Which of 14 films with (11-20) faces has a surface energy of 0.74 J/m², within 0.06 J/m²? The surface energy is calculated for one candidate at a time, with SevenNet-l3i5 in SevenNet.

The mean nearest-neighbour distance of every candidate is known from earlier calculations. We list them below.

| candidate | crystal structure | film | mean nearest-neighbour distance (Å) |
|---|---|---|---|
| GaCu2Bi(11-20) | P-6m2 | 4.1 Å | 2.4079 |
| Ga3In2As5(11-20) | R3m | 8.4 Å | 2.5036 |
| GaP(11-20) | wurtzite | 3.9 Å | 2.3146 |
| LiAlO2(11-20) | R-3m | 5.7 Å | 1.8607 |
| AlGaBi2(11-20) | P3m1 | 6.7 Å | 2.7200 |
| Zn2Cd2Te3Se(11-20) | R3m | 11.1 Å | 2.6494 |
| BaPtSb(11-20) | P-6m2 | 6.8 Å | 2.8678 |
| Mg2Zn2SeS3(11-20) | P3m1 | 7.9 Å | 2.3598 |
| Fe(11-20) | hcp | 7.3 Å | 2.2801 |
| Cs2O(11-20) | R-3m | 6.2 Å | 2.6520 |
| AlInCdO4(11-20) | R3m | 6.6 Å | 1.9797 |
| NiS(11-20) | NiAs type | 6.8 Å | 2.2168 |
| Ga2CO(11-20) | P3m1 | 5.0 Å | 1.9337 |
| AlInSbAs(11-20) | R3m | 4.4 Å | 2.5733 |

Among films with (11-20) faces, a larger mean nearest-neighbour distance mostly goes with a lower surface energy. This follows from earlier results and guides the search.

1. We start with BaPtSb(11-20), which gives 0.52 J/m².
2. Since the value is too low, we move to a smaller mean nearest-neighbour distance. The candidate is Cs2O(11-20) (2.6520 Å), which gives 0.25 J/m².
3. The result for Cs2O(11-20) went the wrong way. The mean nearest-neighbour distance is clearly not the only factor. The search goes on. Since the value is too low, we move to a smaller mean nearest-neighbour distance. The candidate is Mg2Zn2SeS3(11-20) (2.3598 Å), which gives 0.46 J/m².
4. Joining the last two results by a straight line points to a mean nearest-neighbour distance near 1.9702 Å. AlInCdO4(11-20) is nearest among those left, with 1.9797 Å, and gives 0.77 J/m².

The value fits the target within the tolerance. The search ends after four runs.